### Finding the share of Nb replaced by Ta that gives Nb2As3P (C2/m) the formation energy we want

At what share of Nb replaced by Ta does the formation energy of Nb2As3P (C2/m) reach -0.558 eV/atom, to within 0.002 eV/atom? In this example we answer that question with PBE calculations in CP2K 2026.2. You cannot pick any setting you like, though. A run can be carried out at 0, 25, 50, 75 and 100 % only.

We begin at 25 %, which gives -0.543 eV/atom.

Too high, then. One run alone does not show the direction, so we also run at 0 %, which gives -0.558 eV/atom.

That falls within the tolerance, and the search is complete.